## A target elastic constant C44 among crystals of space group P4/mmm that contain oxygen

This exercise looks for an elastic constant C44 of 13.76 GPa, within 3.00 GPa, among 11 crystals of space group P4/mmm that contain oxygen. Candidates are run one after the other with SevenNet-l3i5 in SevenNet 0.13.0.

The table below lists the volume per atom of each candidate from earlier calculations.

```
candidate   volume per atom (Å³)
Ba2ZrHfO6                  15.13
Sr3Ti2NbO9                 12.78
YCd4BiO4                   19.37
La2AlRuO6                  11.92
LaVSO2                     14.96
Ba2HfGeO6                  13.77
YCd4AsO4                   17.30
Ba2TiMnO6                  12.98
Ca2TiRuO6                  11.89
YCd4SbO4                   18.66
ZrSnPb2O6                  14.46
```

Within crystals of space group P4/mmm that contain oxygen, earlier results show that the elastic constant C44 is mostly lower when the volume per atom is larger. Candidates are chosen with this in mind.

Starting with YCd4AsO4, we get 21.27 GPa. The result exceeds the target. We pick a crystal with a larger volume per atom, YCd4SbO4 at 18.66 Å³, and obtain 17.62 GPa. Since the value is above the target, the next choice is YCd4BiO4, whose volume per atom is larger at 19.37 Å³. The result is 13.89 GPa. This is the crystal the search was looking for.